This section determines the thickness of a film with (11-20) faces at which In2SbP (P3m1) has an ionisation energy of 4.65 eV, to within 0.04 eV, using PBE calculations in the unnamed plane-wave code. I could run the calculations only at the following settings: 4.4, 8.9, 13.3 and 17.8 Å.

A first run at 4.4 Å resulted in 5.23 eV.

Since the first result, taken at the outermost setting, was too high, only one direction was left to explore. The next run used 13.3 Å and returned 4.66 eV.

The result meets the target of 4.65 eV within the tolerance, which ended the search after two runs.